# Adjustment of biaxial strain in the (10-10) plane to set the mean nearest-neighbour distance of Si4GeSnC4 (P3m1)

At which biaxial strain in the (10-10) plane does the mean nearest-neighbour distance of Si4GeSnC4 (P3m1) come to 1.9805 Å, within 0.0020 Å? Runs with MACE-MPA-0 in MACE were made to find out. Only the settings -2, -1, +1 and +2 % were available for the runs.

The search began at −2 %, which gave 1.9511 Å. The next setting, −1 %, was chosen on the side indicated by the fact that stretching a crystal usually moves its atoms apart, as the value so far was too low. It gave 1.9591 Å. A linear estimate from the last two runs put the target at about +1.7 %. The run was made at +2 %, the nearest available, and gave 1.9812 Å. This was within the tolerance, and the search ended after three runs.